At which biaxial strain in the (001) plane does the density of Ba2TiTaO6 (P4/mmm) reach 7.070 g/cm³, within 0.020 g/cm³? Calculations with MACE-MPA-0 in MACE answer this. For this question the available settings are -1, 0, +1 and +2 %, and the answer must be drawn from among them.

Starting at 0 %, we find 7.205 g/cm³. It helps here to recall that stretching a crystal usually lowers its density. The value obtained so far is too high, so the next run uses +2 %, on the side this indicates, and yields 7.038 g/cm³. Since the target falls between the results at 0 % and +2 %, we choose +1 %, which lies between them, and obtain 7.123 g/cm³. The available settings do not allow the target of 7.070 g/cm³ to be met within the tolerance. The two neighbouring settings +1 % and +2 % bracket it, and +2 % comes nearer, with 7.038 g/cm³. A straight line between their results meets the target at about +1.6 %.